Find, with HSE06@PBE in GPAW, the biaxial strain in the (001) plane that gives AlGa3AsP3 (Cm) a band gap of 1.834 eV within 0.020 eV. The geometries come from an earlier relaxation with PBE. Runs can be made at 0, +1, +2 and +3 % only.

At 0 %: 2.101 eV.

With the extreme setting the value is too high, which leaves settings on one side only. +2 % comes next and gives 1.838 eV.

This is within the tolerance of the target, so the search ends.